To find which of 10 films that contain magnesium has an electron affinity of 2.1 eV within 0.1 eV, we run HSE06 calculations in VASP 6.6.1, one candidate at a time. The crystal structures had been relaxed beforehand with PBE.

From earlier calculations, we have the following values of band gap for the candidates.

| candidate | crystal structure | film | band gap (eV) |
|---|---|---|---|
| Mg3ZnO4(110) | P4/mmm | 6.4 Å | 3.8 |
| SrMgTeSe(11-20) | R3m | 6.5 Å | 2.5 |
| Mg2TeS(010) | Cm | 10.8 Å | 3.1 |
| MgCd2Te3(11-20) | P3m1 | 9.3 Å | 2.5 |
| Mg5Te2S3(100) | I-4m2 | 6.4 Å | 2.7 |
| Mg6SiGeSn(100) | Imm2 | 9.2 Å | 0.9 |
| MgZnCdO3(001) | – | 9 Å, Cd at the surface | 1.4 |
| MgSiN2(010) | Pna2_1 | 16.2 Å | 4.3 |
| Mg2ZnO3(001) | Immm | 18.1 Å | 2.9 |
| Mg6SiGe2(100) | Immm | 4.5 Å | 0.8 |

Earlier work on films that contain magnesium suggests a helpful rule for them: where the band gap is larger, the electron affinity is mostly smaller. This guides the choice. The search opens with Mg6SiGe2(100), and its electron affinity is 3.1 eV. Since the result is above the target, the next candidate should have a larger band gap. We pick Mg2ZnO3(001) (2.9 eV), which gives 2.6 eV. The last result is too high, which points to a crystal with a larger band gap. For MgSiN2(010), with 4.3 eV, we get 2.1 eV. That settles it: this is the crystal the search set out to find.